This search looked for a crystal among 9 crystals of two elements whose band gap was 1.611 eV to within 0.100 eV. Each candidate was calculated separately with HSEsol in VASP. These calculations started from structures that had already been relaxed with r2SCAN+D3(BJ). For each candidate, the mean atomic mass was known beforehand:

\begin{tabular}{lrr}
\hline
candidate & structure & mean atomic mass (u) \\
\hline
GaS & C2/m & 51 \\
MoTe2 & P2\_1/m & 117 \\
PI5 & P4/nmm & 111 \\
VTe2 & CdI2 type & 102 \\
GaSe & C2/m & 74 \\
SnSe2 & CdI2 type & 92 \\
AlSe & C2/m & 53 \\
ZrCl4 & P2/c & 47 \\
InSe & R3m & 97 \\
\hline
\end{tabular}

Among crystals of two elements, a higher mean atomic mass had mostly gone with a smaller band gap in earlier results, and the choice was guided by this.

For the first candidate, PI5, the calculated band gap was 0.000 eV. Being too low, the value called for a crystal with a lower mean atomic mass. GaSe, at 74 u, was chosen and gave 2.018 eV. The result was above the target, so the next candidate had a higher mean atomic mass. This was SnSe2 (92 u), which gave 1.216 eV. The search ended without a match. Based on the results so far and the rule that guided the search, the wanted crystal was expected to have a mean atomic mass between 74 u and 92 u, but none of the untried candidates fell in that range. The closest result was that of SnSe2, at 1.216 eV.